Among 15 crystals that contain tantalum, which has a formation energy of -2.18 eV/atom, within 0.10 eV/atom? We calculate the formation energy for one candidate after another with MACE-MPA-0 in MACE 0.3.16. Earlier calculations give the following values of mean nearest-neighbour distance for the candidates.

| candidate | structure | mean nearest-neighbour distance (Å) |
|---|---|---|
| TaAgO3 | R3c | 2.10 |
| ScTaO4 | Cmmm | 2.01 |
| Ta3AsP2 | Cm | 2.52 |
| TiTaSiC | R3m | 2.28 |
| BaSrScTaO6 | P4_2/mmc | 2.20 |
| HfTaZnRe | F-43m | 2.79 |
| Ta2W2CN3 | P3m1 | 2.16 |
| Ta4SiC3 | Pm-3m | 2.31 |
| ZrTi2TaSi4 | Pm | 2.50 |
| TaNbP2 | Imm2 | 2.52 |
| TaNbAg2O6 | R-3 | 2.10 |
| TaNbS5 | Immm | 2.40 |
| TiTaNi2Si4 | P2/m | 2.42 |
| LaTi2TaO8 | I-4m2 | 1.90 |
| Sr2TiTaO6 | I4/m | 2.14 |

In earlier results for crystals that contain tantalum, crystals with a larger mean nearest-neighbour distance mostly have a higher formation energy. This rule, which applies to crystals that contain tantalum, directs the search. Start with LaTi2TaO8. The result is -3.11 eV/atom. This is too low, so a crystal with a larger mean nearest-neighbour distance is tried next: TaAgO3, whose mean nearest-neighbour distance is 2.10 Å. It gives -2.15 eV/atom. The condition is satisfied, and the search is complete after two runs.